# Search over shear strain between [100] and [001] for a target band gap of ZnGeP2 (I-42d)

Task: find the shear strain between [100] and [001] at which ZnGeP2 (I-42d) has a band gap of 0.908 eV ± 0.010 eV, using LDA in VASP 6.6.1. You can run the calculation at 0, +1.12, +2.25 and +3.38 %, but at no other setting.

A first calculation at 0 % yields 1.020 eV. Since the first run, at an extreme setting, came out too high, the search can only move in one direction. +1.12 % is next and yields 0.985 eV. A straight line through the last two results points to roughly +3.6 %. We take +3.38 %, the nearest setting available, and get 0.808 eV. The linear estimate from the last two runs is about +2.1 %, so the next run is at +2.25 %, the closest available setting: 0.906 eV. The result is close enough to 0.908 eV, and the search ends here.